# Screening crystals that contain cadmium for a target effective hole mass

Calculations with LAK in VASP 6.6.1 are run on one candidate at a time to find which of 9 crystals that contain cadmium has an effective hole mass of 1.50 mₑ, within 0.06 mₑ. Before the calculations, the structures were relaxed using r2SCAN.

Below is the band gap of each candidate, taken from earlier calculations.

| candidate | band gap (eV) |
|---|---|
| ZnCd5Se5S (Cm) | 1.5 |
| Cd2AgCCl (P4/mmm) | 1.2 |
| Ga2CdO4 (spinel) | 2.5 |
| NaCdBO3 (C2/c) | 2.8 |
| Ba2CdO3 (Pnma) | 2.6 |
| Zn4CdO5 (I-4m2) | 0.9 |
| Cd5Te4S (R3m) | 0.9 |
| AlTlCdTe4 (I-4) | 0.8 |
| Cd5SeS4 (R3m) | 1.5 |

The choice is guided by earlier results for crystals that contain cadmium: where the band gap is larger, the effective hole mass is mostly larger too.

Starting with Cd2AgCCl, the calculated effective hole mass is 0.49 mₑ. As the value is below the target, Ga2CdO4 is chosen next for its larger band gap of 2.5 eV. It yields 1.54 mₑ. This crystal is the one sought, and the search ends.